Using PBEsol in VASP, I calculate the effective electron mass of one candidate at a time, looking among 12 crystals that contain scandium for a value of 0.6 mₑ within 0.1 mₑ. Known band gaps from earlier calculations, one per candidate:

```
candidate       structure  band gap (eV)
Na3Sc2InS6           C2/m           1.61
ScAlB2N4              R3m           2.26
Sr2ScNbO6            Amm2           1.58
KScTi2O6             Amm2           2.40
LaScBe2O5              Cc           4.24
Y2ScInN4             R-3m           0.75
Sc2Ga3InN6          P-3m1           1.38
Sc3In5N8            P-42m           1.16
ScAlN2              P-6m2           1.66
LaScAl2O6           I-42m           3.06
Mg3Sc2Al3InO12         Cm           3.60
ScAlBi2O6           P-6m2           1.15
```

Within crystals that contain scandium, earlier results link a larger band gap to a larger effective electron mass in most cases. I let this steer the search.

1. I start with ScAlB2N4, which gives 3.5 mₑ.
2. Above the target, so the next candidate should have a smaller band gap. Y2ScInN4, at 0.75 eV, gives 0.4 mₑ.
3. Fitting a straight line to the last two results gives a band gap of about 0.85 eV. The nearest candidate left is ScAlBi2O6, at 1.15 eV, which gives 0.3 mₑ.
4. For ScAlBi2O6, the value went the wrong way, which shows that the band gap is only part of the picture. Since the value falls short, I move to a larger band gap and choose Sc2Ga3InN6 (1.38 eV). The result is 0.4 mₑ.
5. Drawing a straight line through the last two points, I expect the target at a band gap of roughly 1.84 eV. I pick ScAlN2 (1.66 eV) and get 0.5 mₑ.

It matches the target of 0.6 mₑ, and I stop after five runs.